The 12 films with (110) faces considered here are calculated one at a time with r2SCAN+D4 in the unnamed code, until one gives an electron affinity of 2.50 eV within 0.09 eV. For each candidate, the band gap has already been calculated. The values are as follows.

| candidate | crystal structure | film | band gap (eV) |
|---|---|---|---|
| AgGaS2(110) | I-42d | 18.0 Å | 1.9 |
| ThSiO4(110) | I4_1/amd | 10.1 Å | 4.7 |
| CdTe(110) | zinc blende | 11.7 Å | 1.7 |
| MgZnO2(110) | P4/mmm | 8.5 Å | 1.9 |
| ZnCdO2(110) | P4/mmm | 6.8 Å | 0.3 |
| Cu2SiS3(110) | Cmc2_1 | 5.4 Å | 0.9 |
| BeTe(110) | zinc blende | 13.9 Å | 1.9 |
| GaSb(110) | zinc blende | 8.8 Å | 0.8 |
| MgF2(110) | rutile | 9.8 Å | 6.9 |
| CsCl(110) | – | 14 Å, Cl at the surface | 5.2 |
| CdSiBi2(110) | I-42d | 11.5 Å | 0.3 |
| Ag2O3(110) | Fdd2 | 16.2 Å | 0.3 |

In earlier results for films with (110) faces, those with a larger band gap have mostly shown a smaller electron affinity. The search makes use of this.

The first candidate is MgZnO2(110), with an electron affinity of 2.71 eV. The result exceeds the target. The next candidate is therefore ThSiO4(110), whose band gap is larger at 4.7 eV, and it yields 2.52 eV. That result is within the tolerance, and this crystal is therefore the one sought.